### Finding the share of Cl replaced by S that gives YCl (sheet) a target distance to the site's neighbours

Using PBEsol in VASP, we looked for the share of Cl replaced by S at which the distance to the site's neighbours of YCl (sheet) equals 2.5909 Å to within 0.0006 Å. Because runs can only be done at 0, 5.56, 12.5 and 25 %, the question has to be settled at one of these settings.

Starting from 0 %, the result is 2.7434 Å. Since the extreme setting we began with gave a value that was too high, the search could only proceed in one direction. Running 12.5 % next gave 2.5895 Å. The target falls between the values at 0 % and 12.5 %. A run at 5.56 %, in between, yields 2.5910 Å. With that, the result sits within the tolerance of the target, and the search closes after three runs.